# Setting the density of Cu3Sn (Pmmn) by biaxial strain in the (010) plane

For Cu3Sn (Pmmn), the biaxial strain in the (010) plane is sought that brings the density to 9.093 g/cm³, within 0.010 g/cm³, using MACE-MPA-0 calculations in MACE. The accessible settings are limited to -3.6, -2.4, -1.2 and 0 %.

A first calculation at 0 % returns 8.901 g/cm³.

The value so far is too low. Since stretching a crystal usually lowers its density, the next run uses −1.2 %, which gives 8.994 g/cm³.

By a linear estimate the target lies at about −2.5 %. The run at −2.4 %, the nearest setting, gives 9.063 g/cm³.

That moved toward the target but fell short, so the search continues to −3.6 %, which gives 9.097 g/cm³.

The result lies close enough to 9.093 g/cm³, within the tolerance, and the search is complete.